At which biaxial strain in its plane does the electron affinity of SnPbO2 (single layer) reach 2.38 eV, within 0.01 eV? I answer this question with calculations using PBE in GPAW 26.7.0. The available data are limited to the settings 0, +0.8, +1.6 and +3.2 %.

At +0.8 %, the starting point, the result is 2.23 eV. That is too low, but from one point alone I cannot tell which direction raises it. I therefore tried +1.6 % and obtained 2.27 eV. Drawing a straight line through the two most recent points, I expect the target at about +3.80 %. The nearest setting I can use is +3.2 %, giving 2.38 eV. The search ends at +3.2 % with 2.38 eV, within tolerance of the target, after three runs.